Screening of crystals that contain niobium by formation energy

Of 12 crystals that contain niobium, the one whose formation energy equals −0.474 eV/atom to within 0.100 eV/atom is to be identified. Calculations are done singly, with r2SCAN using VASP. The mean nearest-neighbour distance of each candidate is known from earlier calculations and is listed below.

```
candidate	mean nearest-neighbour distance (Å)
Ta3NbO5 (Cm)	2.11
TaNbS8 (P422)	2.25
Ta2Nb3VN6 (P3)	2.07
Nb2Cu3Ag (P3m1)	2.67
Nb2VN3 (C2/m)	2.12
Sr3TaNb2O9 (P-3m1)	2.17
NbBO4 (I4_1/amd)	1.57
TiNbCN (Pmm2)	2.21
TiNbV2O8 (P2/m)	1.94
Nb6CN5 (P2/m)	2.19
Ti2NbVO8 (C222)	1.95
Ti2TaNbRu4 (P4/mmm)	2.70
```

Among crystals that contain niobium, a larger mean nearest-neighbour distance has in earlier results mostly gone with a higher formation energy, and the selection is made accordingly. First, Nb6CN5 was calculated, giving −1.098 eV/atom. The value lies below the target. The next calculation was for TaNbS8, which has a larger mean nearest-neighbour distance (2.25 Å), and the result was −0.653 eV/atom. As the value is too low, the search moved to a larger mean nearest-neighbour distance, choosing Nb2Cu3Ag (2.67 Å). The calculation gave 0.237 eV/atom. After three runs, no crystal meeting the condition has been found. The results and the search rule together place the mean nearest-neighbour distance of the wanted crystal between 2.25 Å and 2.67 Å, a range that no remaining candidate occupies. Nearest to the target of −0.474 eV/atom was TaNbS8, with −0.653 eV/atom.